The target is a mean nearest-neighbour distance of 2.7877 Å for ScSbTeSe2 (single layer), to within 0.0008 Å. The setting varied is biaxial strain in its plane, and each run uses LDA in VASP. Calculations are available only at the following settings: 0, +0.5, +1 and +2 %.

The search begins at 0 %, with a result of 2.7717 Å. Given that stretching a crystal usually moves its atoms apart, and that the present result is too low, the search continues with +1 %. The value there is 2.7793 Å. On a straight line through the previous two results the target falls at about +2.11 %. Running at +2 %, the nearest setting, gives 2.7872 Å. That result meets the target of 2.7877 Å within the tolerance, so no further runs are needed.